### A crystal with the wanted work function among films with (111) faces that contain gold

Here is the search for a work function of 4.882 eV, within 0.040 eV, among 12 films with (111) faces that contain gold. Each candidate was calculated in turn with PBE in GPAW.

I have listed the mean nearest-neighbour distance for every candidate below, as known from earlier calculations.

```
candidate     crystal structure                     film  mean nearest-neighbour distance (Å)
AuMo6(111)                    –  13 Å, Au at the surface                                 2.67
AuBi2(111)                    –   8 Å, Bi at the surface                                 3.04
Mg2AgAu(111)                  –   7 Å, Mg at the surface                                 2.92
AuBiSb(111)                   –   8 Å, Sb at the surface                                 3.01
Nb9Au2(111)                   –  10 Å, Au at the surface                                 2.73
Ta4Au(111)                    –  10 Å, Au at the surface                                 2.75
Fe2Au(111)                    –   7 Å, Fe at the surface                                 2.76
Ni3Au2(111)                   –  10 Å, Au at the surface                                 2.48
AuSnBi(111)                   –   8 Å, Sn at the surface                                 3.03
Au(111)                     fcc                   14.5 Å                                 2.95
Cd2AgAu(111)                  –   7 Å, Cd at the surface                                 2.93
CuAu(111)                     –   8 Å, Au at the surface                                 2.55
```

Earlier results for films with (111) faces that contain gold show that those with a larger mean nearest-neighbour distance mostly have a smaller work function, so I used that to guide the choice. The first candidate was Ta4Au(111), and its work function came out as 4.604 eV. With the result too low, AuMo6(111) came next because of its smaller mean nearest-neighbour distance (2.67 Å). It gave 4.709 eV. Drawing a straight line through the last two points suggests a mean nearest-neighbour distance of roughly 2.54 Å. The closest remaining candidate is CuAu(111), at 2.55 Å, which gave 4.937 eV. Unfortunately, the search ended without finding it. What the results and the search rule point to is a mean nearest-neighbour distance between 2.55 Å and 2.67 Å, and there is no untested candidate left in that range. The closest value was that of CuAu(111), at 4.937 eV.